**Search over share of Ni replaced by Pt for the longitudinal speed of sound of ScNi (CsCl type)**

Looking for the share of Ni replaced by Pt that gives ScNi (CsCl type) a longitudinal speed of sound of 4.24 km/s (within 0.06 km/s). Using PET-OMAD-S in UPET 0.3.1. Settings are limited to 0, 33.3, 66.7 and 100 %. Other values cannot be run.

At 0 % the value is 5.53 km/s.

The first run used the setting at one end of the range. Its value was too high. Only settings on one side are left, so 66.7 % is next. It gives 4.39 km/s.

Closer, still short. Further to 100 %. Result: 4.08 km/s.

Target 4.24 km/s sits between 66.7 % and 100 %. No available setting in between. Neither result is within the tolerance. Closest: 66.7 %, 4.39 km/s. Straight-line estimate for the target: about 83 %.